At what biaxial strain in the (001) plane does the in-plane stress of WP2 (Cmc2_1) come to -5.0 GPa, within 0.9 GPa? Calculations with PET-MAD-S 1.6 in UPET provide the answer. I could run the calculations only at the following settings: -2.4, -1.2, +1.2 and +2.4 %.

My first calculation was made at -2.4 % and gave -9.2 GPa.

The last result was too low, and because more stretching needs more tensile stress, the following run used -1.2 %. It returned -4.4 GPa.

This falls within the tolerance, and the search was complete.